# The volume per atom of Ba2HfS4 (I4/mmm) as a function of the biaxial strain in the (100) plane

Calculations with PBE in ABINIT are used to find a biaxial strain in the (100) plane for Ba2HfS4 (I4/mmm). At that setting, the volume per atom should equal 28.4 Å³ within 0.1 Å³. The choice of setting is limited. A run can be made at -1.5, -0.75, 0, +0.75 and +1.5 % only.

A first calculation at 0 % yields 27.8 Å³. The current value is too low. We recall that stretching a crystal usually gives it more volume. This points to +1.5 % as the next setting, and the calculation gives 28.4 Å³. This is within the tolerance. No further run is needed.